For BeTe (zinc blende), the share of Be replaced by Mg is varied until the density reaches 4.75 g/cm³ within 0.07 g/cm³. Each run is a PBEsol calculation in the unnamed code. At present, the runs are limited to 0, 25, 75 and 100 %.

At 0 %, the starting run gives 5.15 g/cm³.

With the first run at an extreme setting and a result above the target, there is no room to go further out. The search continues with 25 % and obtains 4.72 g/cm³.

That result is close enough to 4.75 g/cm³, and the search stops after two runs.

By interpolation, the setting for exactly 4.75 g/cm³ is about 23.3 %.